You want to know which of 10 crystals of space group P-62m comes to a band gap of 0.789 eV, give or take 0.050 eV. I work through them one at a time with PBE in GPAW 26.7.0. We already have the volume per atom for every candidate from earlier calculations. They are:

```
candidate   volume per atom (Å³)
Ta2CN                     11.915
Ba2NaLiAs2                29.470
Ba2NaLiP2                 27.543
ScRuGe                    16.356
Ba2NaLiSb2                34.191
PdWGe                     15.421
Cs5NaSe3                  48.102
Hf3P2Se3                  20.926
BaCl2                     30.163
Ca3Ag3As2P                21.274
```

Earlier results for crystals of space group P-62m show that those with a larger volume per atom mostly have a larger band gap, and I use that to guide the choice. My first calculation is for PdWGe and gives 0.000 eV. Too low, so I move to a larger volume per atom. Ca3Ag3As2P has 21.274 Å³ and comes out at 0.000 eV. That is too low, so I take a crystal with a larger volume per atom next: Ba2NaLiP2, whose volume per atom is 27.543 Å³. It gives 0.813 eV. This meets the target 0.789 eV within the tolerance, and the search ends with this crystal.